Sought: a crystal among 12 crystals that contain yttrium with a maximum zone-centre phonon frequency without LO shift of 373.0 cm⁻¹, to within 20.0 cm⁻¹. Calculations use PET-OMat-S in UPET, one candidate after another.

The table lists the volume per atom for each candidate, taken from earlier calculations.

| candidate | volume per atom (Å³) |
|---|---|
| YInN2 (P-3m1) | 13.889 |
| Y2Sc3InSb6 (Cm) | 27.803 |
| Y6ScInN8 (C2/m) | 14.111 |
| Y2AlGaCo8 (Cmmm) | 14.266 |
| Y4MnFe3Si4 (P-4m2) | 17.881 |
| SrY2CoO5 (Immm) | 13.594 |
| YZn4Al8 (I4/mmm) | 17.107 |
| YAg (CsCl type) | 24.202 |
| Y2ScInN4 (P4mm) | 13.600 |
| YNi2Ge2 (I4/mmm) | 16.160 |
| Li4YNbN4 (P2/m) | 10.459 |
| YReSi (P4/nmm) | 19.106 |

Earlier results for crystals that contain yttrium show that those with a larger volume per atom mostly have a lower maximum zone-centre phonon frequency without LO shift, and this guides the choice. The first calculation, for YNi2Ge2, gives 257.5 cm⁻¹. Too low, so the search moves to a smaller volume per atom. SrY2CoO5, at 13.594 Å³, gives 783.3 cm⁻¹. The last two results, joined by a straight line, suggest a volume per atom of about 15.596 Å³. Among the remaining crystals, Y2AlGaCo8 at 14.266 Å³ is closest. It gives 374.3 cm⁻¹. It is therefore the crystal that was sought, and no further candidates need checking.